### Finding a crystal with the required bulk modulus among crystals that contain indium

The bulk modulus is to be 164.85 GPa, within 4.00 GPa, for one of 12 crystals that contain indium. Candidates are calculated singly with PBEsol, using the unnamed code.

From earlier calculations, the formation energies of the candidates are as follows.

| candidate | structure | formation energy (eV/atom) |
|---|---|---|
| GaInSbN | R3m | 0.11 |
| ScAl2InN4 | P-42m | -1.08 |
| Al3Ga2InP6 | P31m | -0.45 |
| Al5InP6 | Pmm2 | -0.51 |
| InAuSn | R-3m | -0.21 |
| In2AgAuO4 | P-6m2 | -1.04 |
| Al3In3SbAs3P2 | P31m | -0.27 |
| Y3InO6 | Pc | -3.08 |
| Sc3GaInN5 | Imm2 | -1.19 |
| Al2Ga3InAs2N4 | P1 | -0.47 |
| GaIn3As4 | P3m1 | -0.19 |
| InCuAu2 | P4/mmm | -0.09 |

Among crystals that contain indium, a higher formation energy has mostly gone with a lower bulk modulus in earlier results, and we use this to choose. The first candidate is Al5InP6. Its bulk modulus comes out at 83.34 GPa. Too low. We therefore take Sc3GaInN5, whose formation energy is lower (-1.19 eV/atom), and obtain 205.12 GPa. A linear estimate from the last two results gives a formation energy of roughly -0.97 eV/atom. The closest remaining candidate is In2AgAuO4, at -1.04 eV/atom, which gives 128.96 GPa. Since the value falls short of the target, we choose a lower formation energy: ScAl2InN4 (-1.08 eV/atom), which gives 167.59 GPa. That is close enough to the target, so this crystal is the answer.